Adjusting the lattice parameter b of ZrHf3N4 (Cmmm) by pressure

Using PET-MAD-S 1.6 in UPET 0.3.1, we look for the pressure at which ZrHf3N4 (Cmmm) reaches a lattice parameter b of 9.018 Å, allowing a deviation of 0.004 Å. It is worth keeping in mind that the runs are limited to a fixed set of settings, namely 0, 1.5, 3 and 6 GPa.

At 0 GPa, the starting point, the result is 9.096 Å. As pressure usually shortens the lattice parameters, and the present value is too high, the search moves towards 1.5 GPa. With this setting we obtain 9.076 Å. From a straight line through the two latest points, the target should lie near 5.9 GPa. The closest setting available, 6 GPa, yields 9.019 Å. The result therefore meets the target of 9.018 Å within the tolerance, and we end the search.